# A search among crystals of space group Pm for a given volume per atom

Which of 10 crystals of space group Pm has a volume per atom of 19.91 Å³, within 0.30 Å³? To find out, we calculate the volume per atom for one candidate after another with rev-vdW-DF2 in VASP.

Below, each candidate is shown with its mean atomic mass, known beforehand.

```
candidate,mean atomic mass (u)
Ge7SnSe6S2,72.82
TaMoO4,56.82
Pt4Te6SeS,138.08
TaMoS4,67.52
WMoSeS3,75.82
TaMoSe4,98.80
WMo3Te4Se4,108.16
ReWSe2S2,98.69
HfWMo2Te7Se,127.20
Sn8Te2Se5S,101.99
```

Since earlier results for crystals of space group Pm show that those with a higher mean atomic mass mostly have a larger volume per atom, we let the mean atomic mass guide which candidate comes next.

A first calculation for Sn8Te2Se5S gives a volume per atom of 28.46 Å³.

Because the result is too high, we choose TaMoO4 next, whose mean atomic mass of 56.82 u is lower. Its value is 11.96 Å³.

The linear estimate from the last two results is a mean atomic mass of about 78.58 u, so we take WMoSeS3, whose mean atomic mass of 75.82 u is nearest among those left. It gives 18.54 Å³.

Below target. A candidate with a higher mean atomic mass is taken: ReWSe2S2, mean atomic mass = 98.69 u, giving 19.27 Å³.

Because the result is too low, we choose TaMoSe4 next, whose mean atomic mass of 98.80 u is higher. Its value is 21.02 Å³.

The search ends here without a match. Going by the results so far and the rule that guided the search, the crystal we are after should have a mean atomic mass between 98.69 u and 98.80 u, but none of the candidates we have not yet tried falls in that range. The closest result came from ReWSe2S2, at 19.27 Å³.